To determine the share of Ta replaced by V that gives Ta2NbN3 (P-62m) a density of 12.3 g/cm³ (within 0.3 g/cm³), I performed calculations with PBEsol in VASP. Calculations are available only at the following settings: 0, 25, 50, 75 and 100 %.

The run at 25 %, with which I began, gives 10.9 g/cm³.

The value is below the target, and a single run does not show which way to go. A second calculation at 0 % gives 12.2 g/cm³. This meets the target of 12.3 g/cm³ within the tolerance, which concludes the search.